Which of 9 cadmium-doped crystals has a substitution energy of −1.006 eV, within 0.060 eV? The substitution energy is calculated for one candidate at a time, with PBEsol in VASP 6.6.1. Earlier calculations give the change in volume per atom for each candidate, as shown below.

```
candidate   crystal structure                                                               defect  change in volume (%)
Ba2ZnSb2                 Ibam                                           Cd-doped, cell of 30 atoms                  1.06
Sc2Ga2InN5                R3m                                           Cd-doped, cell of 40 atoms                  1.75
Al3Ni                    Cmmm                                           Cd-doped, cell of 32 atoms                  1.40
HgPd                   P4/mmm                                           Cd-doped, cell of 32 atoms                 −0.20
CaMgNi4                 F-43m                                           Cd-doped, cell of 24 atoms                  0.24
Ga2AsP                   P3m1                                           Cd-doped, cell of 36 atoms                  0.94
Cu2HgBr4                I-42m                                           Cd-doped, cell of 35 atoms                 −0.44
LiTlNi2              P6_3/mmc                                           Cd-doped, cell of 24 atoms                  2.56
BaAl4                  I4/mmm  Cd-doped, −1.5% biaxial strain in the (001) plane, cell of 25 atoms                  0.91
```

Earlier results for cadmium-doped crystals show that those with a larger change in volume per atom mostly have a higher substitution energy. This guides the choice of the next candidate.

For Cd-doped Ba2ZnSb2, taken first, the result is 0.125 eV.

This is too high, so a crystal with a smaller change in volume per atom is chosen next: Cd-doped CaMgNi4, with a change in volume per atom of 0.24 %. It gives 0.269 eV.

The calculation for Cd-doped CaMgNi4 does not follow the rule of thumb, since it moved away from the target. The change in volume per atom alone is therefore not decisive, and the search continues. Since the value lies above the target, Cd-doped Cu2HgBr4 follows, with its smaller change in volume per atom of −0.44 %. It yields −1.006 eV.

Since this is within the tolerance, this crystal is the one that was looked for.